Matching a wanted work function within films that contain selenium

Using PBEsol in VASP, we calculate the work function of 13 films that contain selenium one after the other until one of them comes within 0.07 eV of 4.73 eV.

The candidates and their mean nearest-neighbour distance, as known from earlier calculations, are these:

```
candidate          crystal structure                     film  mean nearest-neighbour distance (Å)
Ta4SeS(110)                     P4mm                    9.4 Å                                2.569
NiCuSe2S2(110)                  P2/m                    8.7 Å                                2.263
Ni2SeS(11-20)                  P-6m2                    3.5 Å                                2.225
ScSe(001)                          –   8 Å, Sc at the surface                                2.610
TlNi2Se2(100)                 I4/mmm                    7.6 Å                                2.514
NiCuTeSe(11-20)                  R3m                    5.5 Å                                2.411
Lu3Sn2Se5(110)                     –  10 Å, Sn at the surface                                2.778
Ti3Se2S(100)                       –   10 Å, S at the surface                                2.429
Ni6SiSe2(100)                   I4mm                    5.3 Å                                2.309
Re2Te3Se(001)                      –  13 Å, Se at the surface                                2.564
GaIn2Te2Se(11-20)               P3m1                    8.4 Å                                2.739
SbSe3(100)                    P4/mmm                    8.7 Å                                2.660
Eu2TeSe(110)                  P4/mmm                    6.2 Å                                3.003
```

In films that contain selenium, as earlier results show, the work function mostly decreases as the mean nearest-neighbour distance becomes larger. This served as our guide in the search.

First we calculate Ta4SeS(110) and obtain 4.12 eV.

Since the value is too low, the next choice is NiCuTeSe(11-20), with a smaller mean nearest-neighbour distance of 2.411 Å. Its result is 4.56 eV.

A straight-line estimate through the latest two results gives a mean nearest-neighbour distance of about 2.350 Å. Of the candidates not yet calculated, Ni6SiSe2(100) lies nearest, at 2.309 Å, and yields 4.78 eV.

This is within the tolerance of the target value, so this crystal is the one we wanted and no further candidates need to be checked.